# Finding a wanted band gap among crystals that contain selenium

We search 12 crystals that contain selenium for one with a band gap of 0.64 eV to within 0.04 eV, running optB88-vdW calculations in Quantum ESPRESSO 7.5 one candidate at a time. Structural relaxation was done in a separate step with PBEsol, ahead of these calculations. The candidates and their mean atomic mass, which is known in advance, are as follows.

```
candidate           mean atomic mass (u)
Ba4GeTe4Se (R3m)                  121.13
Cd3TeSeS (Pmm2)                    95.98
K3BaSe2I (P4/mmm)                  77.07
ScInTe2Se (P2/m)                   98.79
Zn3TeSeS (Imm2)                    72.46
Mg2Zn2TeSe3 (R3m)                  67.99
Cd3TeSeS (Imm2)                    95.98
Al2CdTe2Se2 (Ama2)                 82.79
Mg3TeSeS (Imm2)                    51.92
CdSn4Se5 (I4/m)                    98.21
BiSbTe2Se (Cm)                    132.98
CdPbTeSe (P3m1)                   131.55
```

For crystals that contain selenium, earlier results suggest a simple guide: a higher mean atomic mass usually comes with a smaller band gap.

First up is Mg3TeSeS. Its band gap is 1.99 eV.

Since the result is above the target, we pick a crystal with a higher mean atomic mass, namely Ba4GeTe4Se (121.13 u). It gives 0.80 eV.

Linear estimate from the last two results: a mean atomic mass of about 130.44 u. The nearest remaining candidate is CdPbTeSe, with 131.55 u, and it gives 0.63 eV.

With this result within the tolerance, we have found our crystal after three runs in total.